Question: which of 15 crystals of space group R-3 has a minimum direct gap of 2.129 eV, within 0.200 eV? The minimum direct gap is calculated for one candidate at a time, with r2SCAN in the unnamed plane-wave code.

Each candidate already has a calculated formation energy. These are:

| candidate | formation energy (eV/atom) |
|---|---|
| La2MgTiO6 | -3.5634 |
| MgZrF6 | -3.9709 |
| TeSeO6 | -0.5539 |
| TeSO6 | -0.6156 |
| La2MgGeO6 | -3.1185 |
| MgTiF6 | -3.7651 |
| ZnSnF6 | -2.6885 |
| NbGaF6 | -2.9287 |
| Na2TaNbO6 | -2.8116 |
| SrHfO3 | -3.5678 |
| CaLa2SiO6 | -3.4121 |
| MgSiO3 | -2.9595 |
| MoGeH2O6 | -1.3420 |
| ScGaO3 | -2.9249 |
| Sr2ScBiO6 | -2.6740 |

Earlier results for crystals of space group R-3 show that those with a higher formation energy mostly have a smaller minimum direct gap. This guides the choice.

Starting with La2MgTiO6, the minimum direct gap comes out at 3.773 eV. The result is above target. Next comes ZnSnF6, whose formation energy is higher at -2.6885 eV/atom, and it gives 4.646 eV. The rule of thumb fails for ZnSnF6: its result lies further off. The formation energy is only a rough guide. To bring the value down, MoGeH2O6 is chosen (formation energy -1.3420 eV/atom, higher). Result: 2.058 eV. That matches. Search done after three runs.